## Setting the volume per atom of V2N (P-31m) by variation of strain along [11-20] under uniaxial stress

Using PBEsol in GPAW, runs on V2N (P-31m) are made at several values of strain along [11-20] under uniaxial stress until the volume per atom comes to 10.309 Å³, within 0.005 Å³. The accessible settings are limited to -1, -0.5, 0, +0.5 and +1 %, and the answer is therefore confined to these values.

A first calculation was made at +1 %. It gave 10.319 Å³. Given that stretching a crystal usually gives it more volume, a value that is too high indicates on which side the next setting should lie. Accordingly, +0.5 % was chosen and gave 10.296 Å³. The target of 10.309 Å³ is bracketed by the results for +0.5 % and +1 %, which are neighbours among the available settings. Both miss the tolerance, so no setting is accepted. The result for +1 % is the closest, at 10.319 Å³. By linear interpolation the target would be reached at about +0.78 %.